Which biaxial strain in the (001) plane gives Ca2CuCl2O2 (I4/mmm) the mean nearest-neighbour distance we want

This search looks for the biaxial strain in the (001) plane that gives Ca2CuCl2O2 (I4/mmm) a mean nearest-neighbour distance of 2.297 Å, within 0.001 Å. All runs use LDA in CP2K 2026.2. Only a fixed set of settings is available for runs, namely -1, 0, +1 and +2 %.

At 0 %, the first calculation gives 2.286 Å.

Given that stretching a crystal usually moves its atoms apart, and with the last value too low, the search moves on to +2 %. That run gives 2.297 Å. With that, the result is inside the tolerance and no further runs are needed.